Searching crystals that contain boron for a target band gap

Among 12 crystals that contain boron, I wanted one with a band gap of 0.836 eV, to within 0.100 eV. The band gap was calculated with LDA in Elk 10.4.9 for one candidate at a time. All structures come from an earlier relaxation with PBEsol. The candidates, with their known mean atomic mass:

```json
[
  {"candidate": "BAs (wurtzite)", "mean atomic mass (u)": 42.9},
  {"candidate": "LuRh3B (Pm-3m)", "mean atomic mass (u)": 98.9},
  {"candidate": "TaB2 (P6/mmm)", "mean atomic mass (u)": 67.5},
  {"candidate": "AlBP2 (P-4m2)", "mean atomic mass (u)": 24.9},
  {"candidate": "In2BAsP2 (Imm2)", "mean atomic mass (u)": 62.9},
  {"candidate": "BP (zinc blende)", "mean atomic mass (u)": 20.9},
  {"candidate": "ZrBN2Cl (I-4m2)", "mean atomic mass (u)": 33.1},
  {"candidate": "FeCo2NiB4 (Pm)", "mean atomic mass (u)": 34.5},
  {"candidate": "BN (wurtzite)", "mean atomic mass (u)": 12.4},
  {"candidate": "AlBN2 (P-4m2)", "mean atomic mass (u)": 16.5},
  {"candidate": "BAs (zinc blende)", "mean atomic mass (u)": 42.9},
  {"candidate": "TiB (Pnma)", "mean atomic mass (u)": 29.3}
]
```

Earlier results for crystals that contain boron show that those with a higher mean atomic mass mostly have a smaller band gap. I used this to guide the choice.

First candidate: TiB, with 0.000 eV. That is too low, so next is a crystal with a lower mean atomic mass: AlBN2, with 16.5 u. It gives 2.966 eV. Drawing a straight line through the last two results points to a mean atomic mass near 25.7 u. I ran AlBP2, with 24.9 u, and got 0.529 eV. The linear estimate from the last two points gives a mean atomic mass of about 23.8 u. Of the remaining crystals, BP comes closest at 20.9 u, with 1.174 eV. After four runs, the search ends without a match. Going by the results so far and the rule I used to pick candidates, the crystal I am after should have a mean atomic mass between 20.9 u and 24.9 u, but none of the untried candidates falls in that range. The closest I got was AlBP2, at 0.529 eV.